Here we look for the biaxial strain in the (0001) plane at which the minimum direct gap of KScO2 (R-3m) equals 4.53 eV, within 0.01 eV, based on r2SCAN calculations in VASP. Each crystal structure had first been relaxed with PBE, and these calculations build on that. Runs are available only at the following settings: -1.6, -0.8, 0, +0.8 and +1.6 %.

The search starts at +0.8 %, which gives 4.58 eV. Too high so far. To find out which way to move, a second run is done at -0.8 %, with a result of 4.66 eV. A straight line through the last two runs reaches the target at about +1.80 %. The nearest available setting is +1.6 %, which gives 4.53 eV. That is within the tolerance of the target, so the search ends after three runs in total.